This part of the report searches for the biaxial strain in the (001) plane that gives LaSb2 (Cmcm) a strain normal to the plane of -0.45 %, within 0.09 %, based on calculations with PBEsol in GPAW. Only the settings -1, -0.5, +0.5 and +1 % were available for the runs.

I started with a run at +1 %, which gives -0.94 %. Physics gives a clear hint here: a crystal that is stretched in a plane usually gets thinner across it. With the value too low, the next setting to try was -0.5 %, and it produced 0.48 %. From a linear estimate based on the last two runs, the target should be reached at about +0.48 %. Running at the nearest available setting, +0.5 %, gives -0.47 %. Since this result lies within the tolerance, the search was complete after three runs.